At which biaxial strain in the (11-20) plane does the volume per atom of GaAlN2 (R-3m) reach 9.390 Å³, within 0.020 Å³? This section answers the question with PET-OMat-S calculations in UPET. Calculations are available only at -1, 0, +1 and +2 %.

At 0 %, the starting point, the value is 9.073 Å³. So far the value is too low. It is known that stretching a crystal usually gives it more volume. The next run accordingly used +1 % and obtained 9.227 Å³. From a linear estimate through the last two points, the target lies at about +2.1 %. The next run therefore uses +2 % and gives 9.385 Å³. The value falls within the tolerance, which ends the search after three runs.